The biaxial strain in the (001) plane is sought at which Ta2NbRu3 (P4/mmm) has a mean nearest-neighbour distance of 2.690 Å, with a tolerance of 0.001 Å. Calculations with PET-OMAD-S in UPET 0.3.1 decide the question. Runs can be performed at -3, -2, -1 and 0 %, and at no other setting.

A first calculation at 0 % returns 2.684 Å. An extreme setting was used first and gave a value below the target. The search is thus confined to the settings on the opposite side, of which -1 % is taken next. It yields 2.687 Å. The linear estimate based on the last two runs is -2.0 %. At -2 %, the nearest setting available, the result is 2.690 Å. With this result the target of 2.690 Å is reached within the tolerance, and the search stops.